### Selecting from films that contain magnesium by surface energy

The question is which of 11 films that contain magnesium has a surface energy of 0.80 J/m² to within 0.04 J/m². The surface energy is obtained candidate by candidate from PET-OMAD-S+D3(BJ) calculations in UPET 0.3.1.

Earlier calculations provide the mean nearest-neighbour distance for each of the candidates, which we collect in the table below.

```
candidate        crystal structure    film  mean nearest-neighbour distance (Å)
Sr2MgWO6(100)                 I4/m   8.3 Å                               1.9822
MgZnSeS(11-20)                 R3m   8.0 Å                               2.3286
Mg2Sn3O8(100)                 C2/m  14.8 Å                               2.0066
Mg2CdSe3(010)                   Cc  12.7 Å                               2.5286
MgZnCd2S4(010)                  Cm   4.0 Å                               2.3317
MgGeSe3(11-20)                 R3c   9.9 Å                               2.4311
Sr2MgB2S6(100)                C2/m   4.8 Å                               2.0772
La2MgTiO6(010)              P2_1/c   8.4 Å                               2.0142
MgS(001)                 rock salt  10.4 Å                               2.5258
Mg3Zn2HgO6(100)                 C2  14.7 Å                               1.9552
MgTe(11-20)               wurtzite  13.8 Å                               2.7296
```

Since earlier results for films that contain magnesium show that a larger mean nearest-neighbour distance mostly comes with a lower surface energy, we choose the next candidate with this in mind. For the first candidate, Sr2MgWO6(100), the calculation gives 1.79 J/m². The result is too high, so we pick Mg2CdSe3(010), which has a larger mean nearest-neighbour distance of 2.5286 Å. Its calculation gives 0.63 J/m². A linear estimate based on the last two results gives a mean nearest-neighbour distance of about 2.4485 Å, and MgGeSe3(11-20), with 2.4311 Å, is closest among the remaining candidates. Its result is 0.39 J/m². The result for MgGeSe3(11-20) does not follow the expected trend and lies further from the target. So the mean nearest-neighbour distance is not all that counts, and the search goes on. Since the result is below the target, we turn to a crystal with a smaller mean nearest-neighbour distance, namely Sr2MgB2S6(100) (2.0772 Å). It gives 0.77 J/m². The search is thus finished after four runs, since this crystal is the one we set out to find.